## Matching a wanted shear modulus within a set of crystals of space group Fm-3m

The target is a shear modulus of 77.70 GPa, within 3.00 GPa, and the candidates are 14 crystals of space group Fm-3m. Calculations with PET-OMat-S in UPET 0.3.1 are run for one of them at a time.

Earlier calculations give the mean nearest-neighbour distance of each candidate, as listed below.

<table>
<tr><th>candidate</th><th>mean nearest-neighbour distance (Å)</th></tr>
<tr><td>Mn3Al</td><td>2.4939</td></tr>
<tr><td>Al2SnPbO6</td><td>2.0502</td></tr>
<tr><td>GaPb3</td><td>3.3735</td></tr>
<tr><td>Au7Pd</td><td>2.9180</td></tr>
<tr><td>Ti6AlTlN2</td><td>2.2602</td></tr>
<tr><td>Rb2WCl6</td><td>2.6713</td></tr>
<tr><td>Ir7W</td><td>2.7463</td></tr>
<tr><td>BaSrRu2O6</td><td>2.1724</td></tr>
<tr><td>Sr2MnFeO6</td><td>2.0999</td></tr>
<tr><td>Li3Hg</td><td>2.8266</td></tr>
<tr><td>InPd6Sn</td><td>2.8555</td></tr>
<tr><td>BiSb3</td><td>3.3334</td></tr>
<tr><td>Cs2NaCoF6</td><td>2.2056</td></tr>
<tr><td>Cs2NaYF6</td><td>2.4249</td></tr>
</table>

Earlier results for crystals of space group Fm-3m show that those with a larger mean nearest-neighbour distance mostly have a lower shear modulus, and this guides the choice.

The first candidate is Au7Pd, and its shear modulus comes out as 14.46 GPa. Too low. The next candidate, Cs2NaYF6, has a smaller mean nearest-neighbour distance of 2.4249 Å and gives 16.53 GPa. That is too low, so we turn to a crystal with a smaller mean nearest-neighbour distance: Al2SnPbO6, whose mean nearest-neighbour distance is 2.0502 Å. It gives 77.31 GPa. Al2SnPbO6 meets the target with 77.31 GPa, after three runs.